Searching crystals of four elements for a given effective hole mass

Out of 13 crystals of four elements, which one has an effective hole mass of 2.08 mₑ, within 0.06 mₑ? We calculate effective hole mass one candidate at a time with PBEsol in SIESTA.

From earlier calculations we already know the band gap for every candidate. The table lists them.

\begin{tabular}{lr}
\hline
candidate & band gap (eV) \\
\hline
MgZnSn2O6 (R3) & 1.69 \\
VTl3Se3S (R3m) & 1.43 \\
Sc2AlGa2N5 (C2/m) & 1.20 \\
Rb2AgSbBr6 (Fm-3m) & 0.66 \\
SrLa2SnO6 (P2\_1/c) & 1.48 \\
LiGaHg2Te4 (I-4) & 0.59 \\
Ga2CdSiAs4 (I-42m) & 0.32 \\
ScAl2SbO6 (R3) & 2.60 \\
NaYTeSe (R3m) & 1.14 \\
TaTlCu2S4 (Ama2) & 1.49 \\
Ga5InAs4P2 (R3) & 0.55 \\
ZrSi2GeO8 (P2/m) & 1.34 \\
Zn2CdHgTe4 (Cm) & 0.53 \\
\hline
\end{tabular}

In crystals of four elements, the trend from earlier results is that the effective hole mass is mostly larger where the band gap is larger. We'll let that guide the choice.

First up is Ga2CdSiAs4: 0.06 mₑ.

Too low. Next is MgZnSn2O6, whose band gap is larger at 1.69 eV, and it gives 2.05 mₑ.

So this is the crystal we were looking for.